This part asks at which biaxial strain in the (010) plane the density of GaIn4P5 (Cm) comes to 4.760 g/cm³, with a tolerance of 0.020 g/cm³. To answer this, calculations were run with PET-OMat-S+D3(BJ) in UPET. Calculations can only be carried out at the following settings: -3, -1.5, 0, +1.5 and +3 %.

The first run, at 0 %, gives 4.657 g/cm³. Because stretching a crystal usually lowers its density, and the value at this point is too low, it makes sense to move to −1.5 %. This run gave 4.746 g/cm³. This result is close enough to the target of 4.760 g/cm³, and the search stops after two runs.